Which of 11 crystals that contain silicon has a mean nearest-neighbour distance of 2.034 Å, within 0.030 Å? To find out, we calculate the mean nearest-neighbour distance of one candidate after another with PBE in VASP.

For all candidates, the mean atomic mass is known in advance. The values are as follows.

```
candidate	structure	mean atomic mass (u)
SiGeS2O2	Cmmm	32.8
Nb3Si	Cu3Au type	76.7
SiGeSn2	P2/m	84.5
SiPbC2	P3m1	64.8
Si11Pb	Cm	43.0
WSi2	I4/mmm	80.0
Ti2V2NiSi3	Pm	42.6
Mn3CoSi4	R3	42.0
WSiGe2O8	Immm	40.4
ZrTiSi2O8	P3	26.9
ZrNiPtSi2	I-4m2	80.2
```

For crystals that contain silicon, previous results indicate that the mean nearest-neighbour distance is mostly larger where the mean atomic mass is higher. This trend is used to choose candidates. The search begins with Mn3CoSi4. Its calculated mean nearest-neighbour distance is 2.282 Å. To bring the value down, we go to a lower mean atomic mass. The candidate ZrTiSi2O8, at 26.9 u, gives 1.717 Å. From a linear estimate through the last two results, the target lies near a mean atomic mass of 35.4 u. The closest remaining candidate is SiGeS2O2, at 32.8 u, which gives 2.057 Å. The search is complete after three runs, with this crystal as the result.